Target: a mean nearest-neighbour distance of 1.996 Å for MgZnO2 (P3m1), within 0.001 Å. The setting varied is biaxial strain in the (0001) plane, and the mean nearest-neighbour distance is calculated with MACE-MPA-0 using MACE 0.3.16. Runs are available only at -1.5, -0.75, 0, +0.75 and +1.5 %.

Starting at -0.75 % yields 1.988 Å. At this stage the value is too low. Given that stretching a crystal usually moves its atoms apart, +0.75 % is the setting to try. It returns 2.000 Å. The next setting comes from a straight line through the last two runs, which hits the target at roughly +0.25 %. Nearest available is 0 %, with 1.994 Å. The search ends without a match. The target of 1.996 Å lies between the results for 0 % and +0.75 %, two neighbouring settings, but neither is within tolerance. The closest is 0 %, with 1.994 Å. A straight line between the two results reaches the target at about +0.25 %.

All runs described above are listed below in the order they were made.

\begin{tabular}{lr}
\hline
strain (\%) & mean nearest-neighbour distance (Å) \\
\hline
-0.75 & 1.988 \\
0.75 & 2.000 \\
0 & 1.994 \\
\hline
\end{tabular}